Finding the biaxial strain in the (001) plane at which Nb2AsP (Imm2) reaches a wanted density

This search targets a density of 7.723 g/cm³ (within 0.008 g/cm³) for Nb2AsP (Imm2), varying the biaxial strain in the (001) plane. All runs use LDA in GPAW. Runs can be performed at -2.25, -1.5, -0.75 and 0 %, but not at any intermediate setting.

A first run at 0 % gives 7.560 g/cm³. So far the value is too low. We know that stretching a crystal usually lowers its density, so the search continues with -0.75 % and obtains 7.617 g/cm³. A straight line through the last two runs reaches the target at about -2.14 %. The nearest available setting, -2.25 %, gives 7.724 g/cm³. This matches the target of 7.723 g/cm³ within the tolerance, so the search ends.